Task: among 8 crystals of two elements, find one with a shear modulus of 20.4 GPa, within 3.0 GPa. Each candidate is calculated in turn with LAK in VASP 6.6.1.

The volume per atom of every candidate is known from earlier calculations. Here they are.

```
candidate,structure,volume per atom (Å³)
NiO,rock salt,9.52
GaP,wurtzite,21.01
AlNi,CsCl type,12.10
ScN,rock salt,11.62
WO3,P4/nmm,14.23
HfO2,fluorite,10.87
HfC,zinc blende,16.15
LiMg,CsCl type,20.03
```

Among crystals of two elements, earlier results link volume per atom and shear modulus. A larger volume per atom mostly means a lower shear modulus. We pick candidates on that basis.

First candidate: NiO. Result: 111.2 GPa. The value is too high. A larger volume per atom should help, so we try HfC (16.15 Å³). It gives 51.0 GPa. Linear estimate for the volume per atom: about 19.52 Å³. Nearest remaining candidate: LiMg, with 20.03 Å³. Result: 18.8 GPa. This crystal fits. The search stops here.